# Matching a required electron affinity within a set of single layers

For 9 single layers, the electron affinity is calculated with PBE+SOC in VASP, candidate by candidate, until one reaches 4.388 eV within 0.090 eV. Before these calculations, all structures had been relaxed with PBEsol.

The table below collects the band gap of all candidates, as obtained in earlier calculations.

\begin{tabular}{lr}
\hline
candidate & band gap (eV) \\
\hline
GeC & 2.1 \\
PbBi2Se4 & 0.5 \\
GeS & 1.3 \\
GeS2 & 1.5 \\
CdBi2Se4 & 0.6 \\
SrBi2Se4 & 0.8 \\
GeSnC2 & 1.7 \\
InTe & 1.6 \\
SiS2 & 1.7 \\
\hline
\end{tabular}

The choice of candidate follows a trend from earlier results for single layers: where the band gap is larger, the electron affinity is mostly smaller.

For GeSnC2, the first candidate, the result is 2.948 eV. With the value too low, SrBi2Se4 follows, with a smaller band gap of 0.8 eV. It yields 5.210 eV. With the value too high, GeS follows, with a larger band gap of 1.3 eV. It yields 3.185 eV. The search ends without a match. Based on the results so far and the rule that guided the search, the wanted crystal should have a band gap between 0.8 eV and 1.3 eV, but none of the untried candidates falls in this range. The closest result came from SrBi2Se4, with 5.210 eV.